Task: among 15 films with (110) faces that contain molybdenum, find one with a density of states near the Fermi level of 0.781 states/eV per atom, within 0.030 states/eV per atom. Each candidate is calculated separately with PBEsol in GPAW.

From earlier calculations, the mean nearest-neighbour distance is already known for each candidate:

```
candidate       crystal structure                    film  mean nearest-neighbour distance (Å)
W6Mo(110)                    C2/m                   8.7 Å                                 2.61
NbMo(110)               CsCl type                   6.8 Å                                 2.72
Ti2AlMo(110)              Heusler                   4.4 Å                                 2.58
WMoGe4(110)                  Cmme                   6.1 Å                                 2.51
WMo(110)                        –  9 Å, Mo at the surface                                 2.65
Nb3Co2Mo(110)                Fmm2                   8.5 Å                                 2.47
ReMoTe2S2(110)               Imm2                   5.0 Å                                 2.45
TaWMo(110)                   I4mm                   9.0 Å                                 2.66
Co5Mo4Si6(110)                  –  9 Å, Mo at the surface                                 2.30
TiMoSi4(110)                 F222                   8.1 Å                                 2.48
MoB4(110)                    Immm                  10.1 Å                                 1.83
WMoSi4(110)                P4/mmm                   9.0 Å                                 2.53
Mo(110)                       bcc                   6.6 Å                                 2.65
MoC(110)              zinc blende                   4.9 Å                                 1.95
TiMoSi2(110)               P2_1/m                   9.2 Å                                 2.45
```

For films with (110) faces that contain molybdenum, the mean nearest-neighbour distance and the density of states near the Fermi level mostly rise together in earlier results, with a larger mean nearest-neighbour distance going with a higher density of states near the Fermi level. The choice below follows this.

We start with MoC(110). Its density of states near the Fermi level comes out as 0.386 states/eV per atom.

That is too low, so the next candidate should have a larger mean nearest-neighbour distance: ReMoTe2S2(110), with 2.45 Å. It gives 0.472 states/eV per atom.

With the value below the target, TaWMo(110) is chosen for its larger mean nearest-neighbour distance of 2.66 Å. It yields 0.763 states/eV per atom.

The search among the candidates therefore ends with this crystal, whose result lies within the tolerance.